Which of 10 crystals that contain magnesium has a formation energy of -0.2628 eV/atom, within 0.0200 eV/atom? The formation energy is calculated with PET-OMat-S+D3(BJ) in UPET, one candidate at a time.

The mean atomic mass is already known for each candidate and is listed below.

```
candidate             mean atomic mass (u)
MgCd6Hg5Te6S6 (P31m)                   111
Mg2SiSnN4 (Pc)                          31
MgCd5SeS5 (Cm)                          69
Mg2Ge2Sb3As (C2)                        79
MgZn2Al3Sb3Te3 (Cm)                     82
Mg3HgTe2S2 (P3m1)                       74
RbMgSb (P4/nmm)                         77
MgZnSe2 (R-3m)                          62
BaMg2AsP (P4mm)                         58
MgHgBr2Cl2 (Cm)                         76
```

Within crystals that contain magnesium, earlier data show that crystals with a higher mean atomic mass mostly also have a higher formation energy. This is used to direct the search.

The search begins with Mg3HgTe2S2. Its formation energy is calculated as -0.8692 eV/atom. The result falls short of the target, so the search turns to a higher mean atomic mass. With MgZn2Al3Sb3Te3, whose mean atomic mass is 82 u, the value is -0.2707 eV/atom. With the target at -0.2628 eV/atom, this result is close enough, and the search concludes with this crystal.